Finding a crystal with a wanted volume per atom among crystals of space group P6/mmm

The question was which of 11 crystals of space group P6/mmm has a volume per atom of 13.15 Å³, within 1.00 Å³. The volume per atom had to be calculated with PBE in VASP for one candidate at a time. The table below lists the mean atomic mass of each candidate, which was known beforehand:

```
candidate  mean atomic mass (u)
Y2SiO                     55.47
Ba2Mg                     99.66
LiHf3As2                 115.38
Si2F                      25.06
NaSr2Sn3                  92.39
CdSe4                     85.66
NaS5                      30.55
Sc3Re                     80.27
Li3Os                     52.76
KRu4                      88.68
CsMg2Br2                  68.27
```

To choose the next candidate, I relied on earlier results for crystals of space group P6/mmm: those with a higher mean atomic mass mostly show a larger volume per atom. The first calculation, for Sc3Re, gave 20.29 Å³. As the value was too high, I moved to CsMg2Br2, whose mean atomic mass of 68.27 u is lower. It gave 44.01 Å³. Contrary to the rule of thumb, CsMg2Br2 moved the result away from the target. The mean atomic mass clearly does not decide the matter alone, and the search went on. To bring the value down, the next crystal needed a lower mean atomic mass. I took Si2F, with 25.06 u, and the result was 13.86 Å³. That result identifies the crystal I was looking for, and no further candidates were examined.